Task: find the biaxial strain in the (0001) plane at which the minimum direct gap of Ga3In9TeSe6S5 (P31m) reaches 1.179 eV, within 0.030 eV. Calculations use r2SCAN+rVV10 in VASP 6.6.1. The crystal structures were relaxed beforehand with PBE+D3(BJ). The run grid is fixed at -3, -2, -1 and 0 %. Points between these settings cannot be run.

We begin at 0 % and get 0.966 eV.

The first run used a setting at the end of the range. Its result was too low. Only settings on one side remain. The next run uses −2 %. It gives 1.358 eV.

By a straight line through the last two results, the target lies at about −1.1 %. Closest setting: −1 %. It gives 1.165 eV.

That meets the target of 1.179 eV within the tolerance. No further runs are needed.